Search for the strain along [010] under uniaxial stress that gives GaAlP2 (Cm) the wanted volume per atom

Using VASP with PBE, a series of runs for GaAlP2 (Cm) was made to locate the strain along [010] under uniaxial stress that gives a volume per atom of 20.64 Å³ to within 0.02 Å³. Only the settings -2.25, -1.5, -0.75 and 0 % were accessible in the calculations.

At 0 %, the initial value is 20.86 Å³.
So far the result is too high, and stretching a crystal usually gives it more volume. The search therefore moves to -0.75 %, where the value is 20.78 Å³.
A linear estimate from the last two points puts the target near -2.06 %, so the next run is at -2.25 %, the closest available setting. It yields 20.61 Å³.
With the target enclosed by the values at -2.25 % and -0.75 %, an intermediate setting, -1.5 %, is chosen, yielding 20.69 Å³.
Between the adjacent settings -2.25 % and -1.5 % the results enclose 20.64 Å³ without either lying within the tolerance. A linear estimate between them gives about -1.97 %. The closest of the computed results is 20.61 Å³, obtained for -2.25 %.